This section searches 13 crystals that contain oxygen for one with a bulk modulus of 51.34 GPa within 6.00 GPa. Each candidate's bulk modulus is calculated in turn with PBE, using VASP.

Earlier calculations give the following values of formation energy for the candidates.

\begin{tabular}{lrr}
\hline
candidate & structure & formation energy (eV/atom) \\
\hline
La2AlRuO6 & P4/mmm & -2.6395 \\
CsAsH2O4 & P2\_1 & -1.3753 \\
MgPdO2 & Pmna & -1.5105 \\
Zr2SiSnO8 & I-4m2 & -2.6994 \\
ZnSnO3 & R32 & -1.4991 \\
ScNbGe2O6 & Amm2 & -2.2423 \\
SnPb3O & Pm-3m & -0.3099 \\
Ca2WSeO8 & I-4 & -2.1491 \\
HfGeO4 & I4\_1/a & -2.6016 \\
SnCO4 & I-4 & -1.1969 \\
Hf4SiGeSn2O16 & Pmmm & -2.6440 \\
KNbO3 & R3m & -2.5625 \\
LaYScAlO6 & R3 & -3.3943 \\
\hline
\end{tabular}

For crystals that contain oxygen, previous results indicate that the bulk modulus is mostly lower where the formation energy is higher, and the search makes use of this.

Starting with La2AlRuO6 gives a bulk modulus of 192.98 GPa.

This is too high, so a crystal with a higher formation energy comes next: SnPb3O, whose formation energy is −0.3099 eV/atom. It gives 52.88 GPa.

That matches the target of 51.34 GPa to within tolerance, so this crystal is the one sought, found after two runs.